Target: a band gap of 5.58 eV within 0.20 eV, among 11 crystals that contain oxygen. Each candidate is calculated in turn with HSE06+D3(BJ) in VASP 6.6.1. The crystal structures were relaxed beforehand with PBEsol. The candidates, with their known mean atomic mass:

| candidate | structure | mean atomic mass (u) |
|---|---|---|
| Li2O | antifluorite | 9.96 |
| SiO2 | P3_121 | 20.03 |
| Si2GeSnO8 | Pmmm | 31.29 |
| NaCuO | I4/mmm | 34.18 |
| GeO2 | P1 | 34.88 |
| InCu7O4 | P2/m | 51.97 |
| La2AlGaO6 | P4/mmm | 47.05 |
| MgZnO2 | R-3m | 30.42 |
| Cs3Rb5O4 | R3m | 74.17 |
| BAsO4 | I-4 | 24.95 |
| SiGeN2O | Cm | 28.95 |

The choice is guided by earlier results for crystals that contain oxygen: where the mean atomic mass is higher, the band gap is mostly smaller.

SiO2 comes first and gives 7.67 eV. Since the value is too high, the search moves to a higher mean atomic mass: GeO2 (34.88 u), giving 5.54 eV. This crystal meets the target 5.58 eV within the tolerance and ends the search after two runs.